**Finding the share of Cu replaced by Co that gives AlCu4 (R-3m) the volume per atom we want**

You wanted to know at which share of Cu replaced by Co AlCu4 (R-3m) has a volume per atom of 12.317 Å³, to within 0.050 Å³. I ran PET-OMat-S in UPET at several settings to find out. For the setting itself, the options are limited to 0, 12.5, 62.5, 75 and 100 %.

Starting at 62.5 %, the calculation gave 11.809 Å³. Too low, but with only one run I couldn't tell which way to move. A second run at 0 % gave 12.516 Å³. Drawing a straight line through the last two results puts the target near 18 %, so I went to the closest setting, 12.5 %, and got 12.340 Å³. With that, the target of 12.317 Å³ is met within the tolerance, and the search is done.